Screening of elemental crystals by maximum zone-centre phonon frequency without LO shift

The search covers 10 elemental crystals and seeks a maximum zone-centre phonon frequency without LO shift of 86.22 cm⁻¹, within 10.00 cm⁻¹. The maximum zone-centre phonon frequency without LO shift of each candidate is calculated separately with CHGNet 0.3.0 in the chgnet package.

The following table reports the mean nearest-neighbour distance of each candidate from earlier calculations.

| candidate | structure | mean nearest-neighbour distance (Å) |
|---|---|---|
| C | Cmcm | 1.54 |
| Hf | P6/mmm | 2.95 |
| Si | C2/m | 2.36 |
| Ni | hcp | 2.48 |
| Cu | Fd-3m | 2.50 |
| Pd | hcp | 2.79 |
| Sr | hcp | 4.26 |
| Ru | hcp | 2.67 |
| Ir | Fd-3m | 2.70 |
| Tc | hcp | 2.72 |

For elemental crystals, earlier results indicate that the mean nearest-neighbour distance and the maximum zone-centre phonon frequency without LO shift mostly move in opposite directions: a larger mean nearest-neighbour distance tends to accompany a smaller value of maximum zone-centre phonon frequency without LO shift. The choice of candidates follows this. First, Ru is calculated, giving a maximum zone-centre phonon frequency without LO shift of 99.01 cm⁻¹. Too high a value calls for a larger mean nearest-neighbour distance, so Ir (2.70 Å) follows. It gives 288.10 cm⁻¹. The result for Ir moved away from the target, against the rule of thumb, so the mean nearest-neighbour distance does not account for everything. The search continues. To bring the value down, the next candidate is Hf, with a larger mean nearest-neighbour distance of 2.95 Å. Its result is 87.82 cm⁻¹. With this result the search for a crystal matching 86.22 cm⁻¹ is complete.